The task is to find the biaxial strain in the (001) plane at which NaPN2 (I-42d) has a basal-plane lattice thermal conductivity at 300 K of 14.16 W/(m K), to within 0.10 W/(m K). The calculations use PBEsol in Quantum ESPRESSO. The runs were limited to 0, +1.5, +3 and +4.5 %, and any answer has to be chosen from among these settings.

Run one is made at 0 %. It gives 16.53 W/(m K).
The search began at one boundary of the settings, where the value proved too high. Moving to the only side left, it tries +1.5 % and finds 15.84 W/(m K).
From the last two runs, a linear estimate places the target at roughly +5.2 %. The next run is at +4.5 %, the closest available setting, and yields 14.16 W/(m K).
That result is close enough to the target of 14.16 W/(m K), and no further runs are needed.